**Control of basal-plane phonon-limited resistivity at 300 K in LaS (rock salt) by biaxial strain in the (001) plane**

The aim is to find the biaxial strain in the (001) plane that brings the basal-plane phonon-limited resistivity at 300 K of LaS (rock salt) to 12.36 μΩ cm with a tolerance of 0.20 μΩ cm. Calculations are carried out at the PBEsol level in the unnamed code. No settings other than -2, -1, +1 and +2 % were included in the calculations.

The search begins at +1 %, where the value is 15.29 μΩ cm. As the result lies above the target and the direction of change is not yet known, a second calculation is carried out at +2 %. It gives 16.94 μΩ cm. A linear estimate from the two latest runs gives approximately -0.8 %. Running at the nearest available setting, -1 %, yields 13.22 μΩ cm. A straight line through the last two runs reaches the target at approximately -1.7 %. The nearest available setting, -2 %, gives 12.28 μΩ cm. As this matches 12.36 μΩ cm within the tolerance, the procedure is complete after four runs.